This part of the work searches over strain along [0001] under uniaxial stress for TaVC2 (P-6m2) until its mean nearest-neighbour distance matches 2.137 Å to within 0.001 Å, using PBE calculations in GPAW. For now, the set of settings we can run is limited to -1, 0, +1 and +2 %.

First up is the run at +1 %, which gives 2.145 Å.

Our current value is too high, and stretching a crystal usually moves its atoms apart. That tells us which side to search, so the next setting was 0 %, giving 2.141 Å.

A linear estimate from the last two runs points to about −1.0 %. The nearest available setting is −1 %, and it gives 2.137 Å.

This is close enough to the target of 2.137 Å, and we stop after three runs.